The task is to find, among 15 crystals of space group Amm2, one whose formation energy is -3.424 eV/atom within 0.100 eV/atom. Candidates are calculated one by one with r2SCAN, using GPAW. For every candidate the mean atomic mass is known in advance. The values are given below.

| candidate | mean atomic mass (u) |
|---|---|
| Zr3CoPd2Ge3 | 85 |
| IrRu5WMo | 122 |
| TaCu5RhMo | 87 |
| PtWMoSi3 | 93 |
| InCuSn2O6 | 51 |
| PdPtSi | 110 |
| InAg9AuBi | 124 |
| MgZn2CdS4 | 49 |
| ZnHg3TeSe2S | 123 |
| Zr3TiO8 | 37 |
| Ta2NbVN4 | 70 |
| TiAlRu | 59 |
| KScPb2O6 | 59 |
| La2Al4Cu3Ag3 | 75 |
| Ba2SrTi3O9 | 43 |

In the search that follows, one guide is the trend seen earlier for crystals of space group Amm2: where the mean atomic mass is higher, the formation energy is mostly higher as well.

A first calculation, for TaCu5RhMo, yields a formation energy of 0.143 eV/atom.

With the last value too high, Zr3TiO8 is taken next, as its mean atomic mass (37 u) is lower. The calculation yields -3.575 eV/atom.

According to a straight line through the two most recent results, the target corresponds to a mean atomic mass of about 39 u. Of the crystals not yet calculated, Ba2SrTi3O9, with 43 u, lies nearest, and it gives -3.390 eV/atom.

That matches the target of -3.424 eV/atom within the tolerance, so this is the crystal that was looked for.